## Lattice parameter a of Ga5InAs3P3 (P3m1) as a function of pressure

Calculations with PET-OMat-S+D3(BJ) in UPET 0.3.1 are carried out at several settings of pressure in order to determine where the lattice parameter a of Ga5InAs3P3 (P3m1) reaches 3.9551 Å, within 0.0040 Å. Runs can be carried out at 0, 1.5, 3 and 4.5 GPa only.

The first run, at 0 GPa, gives 3.9842 Å. With the value too high, the relation that pressure usually shortens the lattice parameters determines the side on which to continue. The run at 1.5 GPa returns 3.9565 Å. The result matches the target within the tolerance, and the workflow stops after two runs.